From 10 crystals of space group P-6m2 that contain carbon, a crystal with a mean nearest-neighbour distance of 2.2541 Å, within 0.0100 Å, was sought. Each candidate was calculated individually with PBEsol in VASP 6.6.1. The search was guided by the known mean atomic mass of each candidate, given in the table below.

| candidate | mean atomic mass (u) |
|---|---|
| KSrCO3F | 29 |
| TaNb2CN2 | 68 |
| TaNb4C5 | 61 |
| Hf6AlSiC4 | 98 |
| Ti6AlSiC4 | 33 |
| HfTaAlC | 100 |
| NbCrC2 | 42 |
| Ru2CO | 58 |
| ScNbInC | 66 |
| Ti4AlGaC2 | 39 |

Earlier results for crystals of space group P-6m2 that contain carbon had shown a tendency for those with a higher mean atomic mass to have a larger mean nearest-neighbour distance as well, and the search made use of this.

1. Starting with ScNbInC, we obtained 2.4216 Å.
2. The result was too high, so a crystal with a lower mean atomic mass was chosen next: NbCrC2, with a mean atomic mass of 42 u. It gave 2.0991 Å.
3. A straight line through the last two results placed the target at a mean atomic mass of about 54 u. Of the remaining candidates, Ru2CO came closest (58 u) and gave 2.0944 Å.
4. The rule of thumb failed for Ru2CO, whose result lay further from the target. The mean atomic mass alone was therefore not decisive, and the search went on. As the last result was too low, the search moved to a higher mean atomic mass and took TaNb4C5 (61 u), giving 2.2559 Å.

With this result, the crystal that was looked for had been found.